# Finding a crystal with the wanted volume per atom among crystals that contain cadmium

Which of 15 crystals that contain cadmium has a volume per atom of 21.7 Å³, within 0.6 Å³? We calculate the volume per atom one candidate at a time with PET-OMat-S in UPET 0.3.1.

The table lists the mean atomic mass of each candidate, which is already known.

```
candidate            mean atomic mass (u)
Mg4Cd4Te7Se (P3m1)                  94.94
MnCdTe2 (I-42d)                    105.64
Cd6TeSeS4 (P3m1)                    84.11
CdSn2Te2Se (P2_1/m)                114.00
MgCd5Te3Se3 (P3m1)                 100.51
Cd5Se4S (R-3m)                      91.00
Zn3CdTeSeS2 (Pmm2)                  72.41
CdGePN (P3m1)                       57.51
CaLa4CdSe8 (I-4)                    95.71
Cd3HgSe4 (R-3m)                    106.71
MgCdS2 (P4/mmm)                     50.21
CdP4 (P4_12_12)                     47.26
MgCdCo4O6 (P3m1)                    39.04
ZrCd (P4/nmm)                      101.82
CdS2 (Pa-3)                         58.84
```

We choose candidates using a trend from earlier results for crystals that contain cadmium: where the mean atomic mass is higher, the volume per atom is mostly larger.

Our first calculation, for CdSn2Te2Se, yields 29.9 Å³. This is too high, so we move to a crystal with a lower mean atomic mass: Cd6TeSeS4, with 84.11 u. It gives 28.3 Å³. Since the value is too high, we try CdGePN, which has a lower mean atomic mass (57.51 u). It gives 18.8 Å³. Fitting a straight line to the last two results gives about 65.63 u for the mean atomic mass. The closest candidate left is Zn3CdTeSeS2 (72.41 u), which yields 24.7 Å³. From the last two points, a straight line gave about 64.83 u for the mean atomic mass at the target. CdS2, with 58.84 u, was nearest among those left and gave 21.9 Å³. So this crystal is the one we look for, found after five runs.